Which of 10 crystals of three elements has a minimum direct gap of 1.886 eV, within 0.080 eV? The minimum direct gap is calculated with PBE in CP2K, one candidate at a time. Structural relaxation preceded these calculations and used r2SCAN.

The table lists the known mean atomic mass of every candidate.

```
candidate  structure  mean atomic mass (u)
SnSiO4          P2_1                    35
Cd4CCl4       I4/mmm                    67
ZrTiO4         P-4m2                    34
Sr2PdO3         Immm                    55
ZnHgS2        P6_3mc                    83
Hf3TiO8        Pm-3m                    59
HfTiO4          Pmmm                    48
SrTiO3          Imma                    37
ZnCdSe2         P3m1                    84
AgNbO3           R3c                    50
```

For crystals of three elements, earlier results link a higher mean atomic mass to a smaller minimum direct gap in most cases. The choice of the next candidate follows this trend. The search starts with Hf3TiO8, which gives 1.609 eV. The value is too low. With a lower mean atomic mass of 55 u, Sr2PdO3 is next and gives 0.538 eV. This goes against the rule of thumb: the value for Sr2PdO3 lies further from the target. Other factors besides the mean atomic mass play a part. Since the value lies below the target, ZrTiO4 is chosen next for its lower mean atomic mass of 34 u. It yields 2.435 eV. Drawing a straight line through the last two results gives a mean atomic mass of about 40 u. SrTiO3, with 37 u, lies nearest and yields 1.896 eV. The result lies within the tolerance, so this crystal is the one sought. The search took four runs.